Tuning the transverse strain of SiGe3O8 (R-3) by strain along [1-100] under uniaxial stress

The aim is to find the strain along [1-100] under uniaxial stress at which the transverse strain of SiGe3O8 (R-3) reaches -0.46 %, within 0.06 %. This is determined by a series of rigid-ion Morse calculations in LAMMPS. Within this study, a crystal can be evaluated at -1.6, -0.8, +0.8 and +1.6 % only.

A first calculation is made at +0.8 % and returns -0.25 %. So far the value is too high. It is known that a crystal that is stretched in one direction usually shrinks across it. The search therefore moves to +1.6 %, and the result is -0.49 %. This is within the tolerance around the target, and no further runs are needed. The search required two runs in total. An interpolation between runs places the exact value of -0.46 % at approximately +1.500 %.